# Search over share of Y replaced by Sc for a target longitudinal speed of sound of YCu (CsCl type)

Calculations with PET-OMAD-S in UPET were used to find at which share of Y replaced by Sc the longitudinal speed of sound of YCu (CsCl type) came to 4.31 km/s, within 0.04 km/s. No runs were possible at settings other than 0, 25, 50, 75 and 100 %.

The search began at 25 %, which gave 4.49 km/s. Since the result was too high and a single run did not show the direction, 0 % was tried next. The value there was 4.31 km/s. That value was close enough to 4.31 km/s, and the search stopped there, having taken two runs.